This entry searches 14 crystals that contain calcium for one with a density of 4.717 g/cm³, allowing 0.100 g/cm³. I calculate candidates in turn with PBE+D4, using CP2K. Each candidate's mean atomic mass is already available and appears in the table below.

\begin{tabular}{lrr}
\hline
candidate & structure & mean atomic mass (u) \\
\hline
Ca4Sb2O & I4/mmm & 60 \\
CaLiAlAs2 & Pmmm & 45 \\
Ca3BiN & Pm-3m & 69 \\
CaAl2 & cubic Laves & 31 \\
Rb2CaH2Cl2 & P4/mmm & 41 \\
CaIn2BiP & P6\_3mc & 102 \\
NaCaIn3P4 & P-43m & 59 \\
Cs2CaH2Cl2 & P4/mmm & 54 \\
CsCaF3 & cubic perovskite & 46 \\
CaMg2As2 & P-3m1 & 48 \\
CaF2 & rutile & 26 \\
CaMgCl4 & C2/m & 34 \\
NaCaO2 & P4/mmm & 24 \\
Ca3SbN & Pm-3m & 51 \\
\hline
\end{tabular}

For crystals that contain calcium, earlier results suggest that a higher mean atomic mass mostly goes with a higher density, and the choice of candidates follows this.

Starting with Rb2CaH2Cl2, the density is 2.254 g/cm³. Below target. The next choice is Ca3BiN, with a higher mean atomic mass of 69 u, giving 4.848 g/cm³. A straight line through the last two results puts the target at a mean atomic mass of about 68 u. Of those left, Ca4Sb2O comes nearest (60 u). It gives 3.912 g/cm³. Summary after three runs: the search found no crystal. With 4.717 g/cm³ as the target, the search rule and the results in hand place the wanted mean atomic mass between 60 u and 69 u, and no remaining candidate has a value there. The closest result was 4.848 g/cm³, for Ca3BiN.